**Finding the biaxial strain in the (001) plane at which W2MoO9 (Cmmm) reaches a target volume per atom**

For W2MoO9 (Cmmm), a volume per atom of 16.07 Å³ is wanted, within 0.05 Å³. The biaxial strain in the (001) plane that gives it is found from PBEsol calculations in VASP. Only the settings 0, +1.2, +2.4 and +3.6 % are available for runs.

The starting point is +1.2 %. There, 15.36 Å³ is found. +2.4 % is chosen next. The reason is that the current value is too low and stretching a crystal usually gives it more volume. The run at +2.4 % gives 15.71 Å³. A straight line through the last two runs reaches the target at about +3.6 %. The nearest available setting is +3.6 %. It gives 16.05 Å³. This is within the tolerance, and the search ends.